This search goes through 15 crystals of four elements one at a time, calculating the Debye temperature with SevenNet-0 in SevenNet, until one reaches 410 K within 8 K.

Values of volume per atom already calculated for the candidates:

| candidate | volume per atom (Å³) |
|---|---|
| AlGaW2S8 (Cm) | 20.1 |
| TiNbRuMo (F-43m) | 15.9 |
| Al3GaIn6P10 (C2) | 24.0 |
| Hf2TiVO8 (Cm) | 13.5 |
| MnCoNiPd (Pmm2) | 12.6 |
| VMnAlCo (F-43m) | 12.2 |
| BaHf2PbO6 (Pmm2) | 14.7 |
| YTi2AgO6 (Pmn2_1) | 11.6 |
| CaHf2PbO6 (P4/mmm) | 14.1 |
| MgHg2Te2S (Imm2) | 32.3 |
| Ba2NbInO6 (Amm2) | 15.3 |
| GaIn3As2P2 (Fmm2) | 26.3 |
| NiCu7Ag2Pt2 (Pmmm) | 13.3 |
| La2AlGaO6 (C2/m) | 11.7 |
| ScAlCu2O4 (P312) | 11.6 |

Previous results suggest that, for crystals of four elements, the Debye temperature is mostly lower where the volume per atom is larger. Candidates are picked with this in mind. A first run on YTi2AgO6 returns a Debye temperature of 439 K. Too high. Moving to a larger volume per atom, we try Hf2TiVO8 (13.5 Å³), which gives 397 K. By a linear estimate the target sits at a volume per atom of about 12.9 Å³, so the next candidate is MnCoNiPd, with 12.6 Å³, the nearest of those left. Result: 307 K. The result for MnCoNiPd moved away from the target, against the rule of thumb, so volume per atom is not all that counts. The search goes on. Since that is too low, La2AlGaO6 is run next for its smaller volume per atom (11.7 Å³). It gives 407 K. This is the crystal we were looking for, so the search stops here.